We have 10 sheets that contain gallium to choose from. We want one with an ionisation energy of 4.7 eV, give or take 0.1 eV. Each candidate is calculated in turn with LDA in SIESTA. We already know the mean nearest-neighbour distance of each candidate from earlier calculations:

```
candidate          form  mean nearest-neighbour distance (Å)
Ga2S3      single layer                                2.390
Ga3Se2S    single layer                                2.386
GaGeTe         2 layers                                2.498
GaSe           3 layers                                2.441
ScGaS3     single layer                                2.331
GaTe           4 layers                                2.534
GaIn2Se3       2 layers                                2.510
Ga6Se5S    single layer                                2.411
Ga2SeS     single layer                                2.388
GaIn2Se2S  single layer                                2.487
```

We can lean on earlier results for sheets that contain gallium. In those, crystals with a larger mean nearest-neighbour distance mostly had a lower ionisation energy. The choice follows this trend. We begin with Ga2S3 and get 6.5 eV. That is too high. So next we pick a crystal with a larger mean nearest-neighbour distance: GaTe, at 2.534 Å. It gives 4.6 eV. So the search ends here, after two runs. This is the crystal we wanted.